# Adjusting the biaxial strain in the (001) plane until ZrHfO4 (P-4m2) has the wanted minimum direct gap

The question is at which biaxial strain in the (001) plane the minimum direct gap of ZrHfO4 (P-4m2) reaches 4.511 eV, within 0.007 eV. I answer it with PBEsol calculations in Quantum ESPRESSO. I can run the calculations at -2.25, -1.5, -0.75 and 0 % and at no other settings.

The first result, at -1.5 %, is 4.461 eV. That is too low, and one run does not tell me which way to go, so I make a second run at 0 %. It gives 4.362 eV.

Going by a straight line through the last two points, the target lies at about -2.26 %. So I take -2.25 %, the nearest setting, which gives 4.511 eV. It falls within the tolerance, which ends the search after three runs.